## Screening crystals of space group P4/mmm that contain tungsten for a crystal with a given linear thermal expansion coefficient at 300 K

The task is to pick, from 9 crystals of space group P4/mmm that contain tungsten, a crystal with a linear thermal expansion coefficient at 300 K of 7.30 ×10⁻⁶/K within 0.10 ×10⁻⁶/K. We calculate the linear thermal expansion coefficient at 300 K with PBEsol in VASP, one candidate at a time. The following table gives the formation energy of the candidates, as found in earlier calculations.

```
candidate  formation energy (eV/atom)
NbW3                            −0.06
WMo3                            −0.01
NbWSi4                          −0.51
Ti2PtW                          −0.54
VWSi4                           −0.50
TaW2Mo                          −0.08
WMoSi4                          −0.53
TaNbW2                          −0.07
PtWMo2                          −0.08
```

For crystals of space group P4/mmm that contain tungsten, a higher formation energy mostly goes with a smaller linear thermal expansion coefficient at 300 K, as earlier results show. We use this to choose among the candidates.

1. For VWSi4, the first candidate, the result is 7.07 ×10⁻⁶/K.
2. Since the result is too low, we move to Ti2PtW, whose formation energy of −0.54 eV/atom is lower. Its result is 7.37 ×10⁻⁶/K.

That settles the search: this crystal is the one that was looked for.